Here the goal is a volume per atom of 13.197 Å³ for CdO (rock salt), within 0.010 Å³, and the setting to vary is strain along [001] under uniaxial stress. All runs use vdW-DF3-opt2 in Quantum ESPRESSO. The available runs are at -4.5, -3, -1.5 and 0 %, and computing at any other setting was not possible.

The first run, at -1.5 %, gives 13.226 Å³.

Given that stretching a crystal usually gives it more volume and that the result is too high, -3 % is next. That run returned 13.178 Å³. Neither -3 % nor -1.5 % gets within tolerance, although 13.197 Å³ lies between their results and no setting sits between them. Best of the two is -3 % with 13.178 Å³. Linear interpolation suggests the target corresponds to about -2.4 %.